YTaO4 (P-4m2): matching a target lattice parameter c by adjusting the pressure

For YTaO4 (P-4m2), we look for the pressure at which the lattice parameter c comes to 5.27 Å within 0.01 Å. All runs use MACE-MPA-0 and are done in MACE. Runs can be done at 0, 3, 6 and 9 GPa, but not at any setting in between or beyond.

We start at 6 GPa and get 5.31 Å. So far the value is too high. Since pressure usually shortens the lattice parameters, the next setting to try is 9 GPa, which gives 5.27 Å. That falls close enough to 5.27 Å, and the search is done.